The task is to find, among 14 crystals of space group Pm, one whose band gap is 0.823 eV within 0.100 eV. The band gap comes from HSE06 calculations in PySCF, run for one candidate at a time. Before these calculations, the structures had been relaxed with r2SCAN. The following list gives the mean atomic mass of each candidate, known in advance.

```
candidate     mean atomic mass (u)
ScIn3N4                      55.68
Al2Ga2PN3                    33.30
Al4PN3                       22.62
AlIn2BN4                     40.43
Sn4Te2SeS                   105.13
Ga2In2Sb3As                 101.16
Al3GaPN3                     27.96
Al2In2SbAsP2                 67.78
AlGa3PN3                     38.64
Cd4Te2SeS                   101.98
GaIn3N4                      58.78
AlIn3N4                      53.43
Sc2AlBN4                     22.97
AlGa2BN4                     29.16
```

Among crystals of space group Pm, a higher mean atomic mass has mostly gone with a smaller band gap in earlier results, so the next candidate is chosen accordingly. I started with AlGa3PN3 and got a band gap of 0.479 eV. The result is below the target, so I moved to a crystal with a lower mean atomic mass, namely AlGa2BN4 at 29.16 u. It gives 4.184 eV. To bring the value down, the next candidate has a higher mean atomic mass: Al2Ga2PN3 (33.30 u). The result is 0.829 eV. The value is acceptably close to 0.823 eV, which makes this crystal the answer.